We search for the biaxial strain in the (010) plane that brings the minimum direct gap of Na4ZrCO6 (C2) to 5.878 eV, with a tolerance of 0.010 eV. Each run uses PBE0@PBE in GPAW. These calculations start from structures relaxed with PBE. Only the settings -1.5, 0, +1.5 and +3 % are available for runs.

Starting at -1.5 % gives 6.014 eV. The first result, taken at an end of the range, was too high. This leaves only one direction open. Running with +1.5 % gives 5.884 eV. This falls within the tolerance. The search is complete after two runs.